At which strain along [001] under uniaxial stress does the band gap of AlGaIn4N6 (Cm) come to 1.320 eV, within a tolerance of 0.008 eV? To answer this, a series of HSE06@PBE calculations was run in GPAW. Structural relaxation had been performed earlier with PBEsol, and the resulting crystal structures were used as they were. Calculations are available only at -2, -1, 0, +1 and +2 %, so the answer can be given only in terms of these settings.

At 0 %, the initial run produces 1.357 eV.

This is too high, and a single run does not show in which direction the setting should move, so a second run is made at +2 %, giving 1.264 eV.

A straight line through the last two runs reaches the target at about +0.8 %. The nearest available setting is +1 %, which gives 1.314 eV.

This falls within the tolerance around the target of 1.320 eV, so the search closes after three runs.